### A wanted density of states near the Fermi level among crystals that contain zirconium

Question: which of 8 crystals that contain zirconium reaches a density of states near the Fermi level of 0.97 states/eV per atom, within 0.02 states/eV per atom? Candidates are taken one by one and calculated with BLYP in SIESTA. Before these calculations, the structures had been relaxed with r2SCAN.

The mean atomic mass of each candidate is already known and is listed below.

| candidate | structure | mean atomic mass (u) |
|---|---|---|
| ZrHf2TiSi4 | Pm | 76.05 |
| ZrTi2NbSi4 | Pmm2 | 49.03 |
| Zr2Nb4C3 | P-3m1 | 65.57 |
| ZrTi2TaSi4 | Pmmm | 60.03 |
| ZrTi2N3 | P-3m1 | 38.16 |
| Zr2Ni | I4/mcm | 80.38 |
| ZrHfTi2Si4 | Pmmm | 59.72 |
| Zr2Fe | I4/mcm | 79.43 |

Earlier results for crystals that contain zirconium show that those with a higher mean atomic mass mostly have a higher density of states near the Fermi level. This guides the choice of the next candidate.

For Zr2Nb4C3, the first candidate, the result is 0.82 states/eV per atom. Too low, so a higher mean atomic mass is wanted next. ZrHf2TiSi4, with 76.05 u, gives 0.27 states/eV per atom. Against expectation, the result for ZrHf2TiSi4 is further off. So more than the mean atomic mass matters, and we keep searching. Since the value lies below the target, we take Zr2Ni, whose mean atomic mass is higher at 80.38 u. Its result is 1.05 states/eV per atom. A straight line through the last two results puts the target at a mean atomic mass of about 79.94 u. Of the crystals left, Zr2Fe comes nearest, at 79.43 u, and gives 0.98 states/eV per atom. The result is within the tolerance. This is the crystal we were searching for.